# Searching films that contain palladium for a target maximum atomic spin moment

Our goal is a maximum atomic spin moment of 0.8 μB, within 0.1 μB, among 11 films that contain palladium. We run PBEsol in Quantum ESPRESSO on one candidate at a time. We start from the density of states near the Fermi level of each candidate, which earlier calculations provide. The table shows the values.

```
candidate       crystal structure                    film  DOS within 0.2 eV of the Fermi level (states/eV per atom)
CoNiPd(11-20)                P3m1                   5.2 Å                                                      1.203
Ni3AuPd(100)                    –  7 Å, Au at the surface                                                      1.663
Mn2Ni3Pd3(111)                  –  8 Å, Pd at the surface                                                      1.086
FePd3(111)             Cu3Au type                   4.4 Å                                                      1.004
MnPdTe2(10-10)              P-3m1                  14.3 Å                                                      0.514
Ni4PdPt(110)                    –  8 Å, Pd at the surface                                                      1.678
Co6Pd(100)                   C2/m                   7.8 Å                                                      1.211
CoNi2Pd2(110)                I4mm                   3.7 Å                                                      1.510
Co2Ni3Pd(100)                   –  8 Å, Co at the surface                                                      1.323
Co3AgPd(001)                    –  8 Å, Ag at the surface                                                      1.075
Fe2CoPd(001)                 Cmcm                   6.1 Å                                                      0.981
```

The choice is guided by what earlier results show for films that contain palladium: where the density of states near the Fermi level is higher, the maximum atomic spin moment is mostly smaller.

Our first candidate, Co2Ni3Pd(100), gives a maximum atomic spin moment of 2.0 μB.

Since the result is too high, the next candidate should have a higher density of states near the Fermi level. We take Ni4PdPt(110) (1.678 states/eV per atom) and get 0.8 μB.

We found it: Ni4PdPt(110) comes out at 0.8 μB, within tolerance, after two runs.